**Determination of the share of Al replaced by Zn at which Mg5Al3 (Amm2) attains a given volume per atom**

The volume per atom of Mg5Al3 (Amm2) is to be brought to 18.93 Å³, with a tolerance of 0.06 Å³, by varying the share of Al replaced by Zn. All values are obtained from r2SCAN calculations in the unnamed plane-wave code. It is assumed that runs are possible at 0, 33.3, 66.7 and 100 % and at no other settings.

The first run, at 33.3 %, gives 19.36 Å³. As the result lies too high and one run gives no direction, a second calculation is carried out at 0 %. It yields 19.71 Å³. If the last two points are joined by a straight line, the target is met at roughly 74 %. At 66.7 %, the nearest setting that can be used, the result is 18.91 Å³. The target of 18.93 Å³ is thus met within the tolerance, and the search is complete after three runs.